Finding the share of Ta replaced by V that gives Ta2O5 (Pmmn) a set lattice parameter c

At which share of Ta replaced by V does the lattice parameter c of Ta2O5 (Pmmn) reach 3.876 Å, within 0.001 Å? HSE06 calculations in the unnamed code answer this. You can run the calculation at 0, 6.25, 12.5 and 25 %, but at no other setting.

We start at 12.5 % and obtain 3.883 Å. The value exceeds the target. To find the direction, a second run is made at 25 %. It gives 3.899 Å.

A straight line through the last two runs reaches the target near 7.0 %. The nearest available setting is 6.25 %, which gives 3.875 Å. That meets the target 3.876 Å within the tolerance. Search complete after three runs.